This memo tracks a search through 10 crystals that contain indium for a formation energy of -2.05 eV/atom, within 0.08 eV/atom. Each candidate is run separately with LDA in VASP 6.6.1.

We already have the mean atomic mass for all candidates, as shown in the table.

| candidate | structure | mean atomic mass (u) |
|---|---|---|
| Al5InN6 | P4/mmm | 27.81 |
| AlGaIn2O6 | P-6m2 | 42.23 |
| ZnIn2AgPt4 | P4/mmm | 147.90 |
| AlGa2In3Sb6 | Pm | 103.45 |
| ZnIn2SiO6 | I4/m | 41.91 |
| GaInO3 | R32 | 46.51 |
| In3Ni2 | P-3m1 | 92.37 |
| AlIn4BBi4P2 | C222 | 116.24 |
| Al2In2As3P | Pm | 67.42 |
| GaInCu2O4 | P-3m1 | 46.95 |

Within crystals that contain indium, the formation energy is mostly higher when the mean atomic mass is higher, based on earlier results. We lean on that here.

The first candidate is AlIn4BBi4P2, and its formation energy comes out at 0.19 eV/atom. Since the value is too high, we try ZnIn2SiO6, which has a lower mean atomic mass of 41.91 u. Result: -2.03 eV/atom. The search ends here after two runs: ZnIn2SiO6 gives -2.03 eV/atom, within tolerance of the target of -2.05 eV/atom.